Suppose we want a crystal with a shear modulus of 36.9 GPa, give or take 2.0 GPa, among 9 crystals of space group P3m1. We calculate the shear modulus of the candidates one by one with PBEsol+D3(BJ), using SIESTA. For each candidate, the volume per atom is known from previous calculations. These values are collected here.

```
candidate  volume per atom (Å³)
MgGeN2                    11.98
Cd2HgTe3                  32.67
InAlN2                    12.80
GeSiC2                    11.09
Zn2PBr                    22.47
Al3P2N                    16.65
MgSnN2                    14.09
Ga4TeSeS2                 23.12
AlGa2As3                  22.49
```

Our choice was guided by earlier results for crystals of space group P3m1, which show that those with a larger volume per atom mostly have a lower shear modulus.

We start with InAlN2. Its shear modulus is 73.6 GPa. The result is above the target. Following the rule of thumb, we turn to a larger volume per atom and try Al3P2N (16.65 Å³), which gives 48.9 GPa. We need to bring the value down, so the next crystal should have a larger volume per atom. We pick Zn2PBr (22.47 Å³) and get 15.9 GPa. After three runs, the search ends without a match. The results so far and the rule that guided the search indicate that the crystal we want should have a volume per atom between 16.65 Å³ and 22.47 Å³. None of the candidates left untried falls in that range, however. The closest result came from Al3P2N, at 48.9 GPa.